The question is which of 14 crystals that contain bismuth reaches an elastic constant C13 of 22 GPa, to within 3 GPa. Each candidate is calculated in turn using MACE-MPA-0+D3(BJ) in MACE. The table below lists the mean nearest-neighbour distance of every candidate, taken from earlier calculations.

```
candidate,structure,mean nearest-neighbour distance (Å)
CaMg2Bi2,P-3m1,2.98
BiSbI3Cl3,P3,2.76
LaAl2BiO6,P-3m1,1.97
Ga2InBiO6,R3,2.02
GeBiTe3,P-31m,2.69
Ca2ScBiO6,R-3,2.15
BiPTe2,P3m1,2.90
AlFeBi2O6,R3,2.02
BiAsTe2,P3m1,2.95
Bi4As2Se3,P-3m1,2.90
Ga2In2Bi3As,R3m,2.71
ScBi3O6,R3,2.21
YBiS2O,P4/nmm,2.48
BiSbI6,R3,3.04
```

The next candidate was chosen using a trend from earlier results for crystals that contain bismuth: a larger mean nearest-neighbour distance mostly goes with a lower elastic constant C13.

The first calculation, for Bi4As2Se3, gives 33 GPa. The result is above the target, so we choose a crystal with a larger mean nearest-neighbour distance, namely BiSbI6 (3.04 Å). It gives 5 GPa. A straight line through the last two results suggests a mean nearest-neighbour distance near 2.96 Å. Of those remaining, BiAsTe2 (2.95 Å) is closest, and it gives 38 GPa. A straight line through the last two results puts the target at a mean nearest-neighbour distance of about 2.99 Å. Of the remaining candidates, CaMg2Bi2 comes nearest (2.98 Å), and it gives 25 GPa. This crystal is therefore the one the search was looking for.